At what pressure does the volume per atom of Ta3Nb3C2N4 (Cm) reach 10.742 Å³, to within 0.020 Å³? Calculations with PET-MAD-S 1.6 in UPET answer the question. The choice is limited, as the calculations can be carried out only at 0, 2.5, 5 and 7.5 GPa.

The opening run is made at 0 GPa and returns 10.844 Å³.

So far the value is too high. Since pressure lowers the volume per atom, the next setting to try is 5 GPa, which gives 10.636 Å³.

A straight line through the last two runs reaches the target at about 2.5 GPa. The nearest available setting is 2.5 GPa, which gives 10.738 Å³.

This falls within the tolerance of the target, and the search ends after three runs.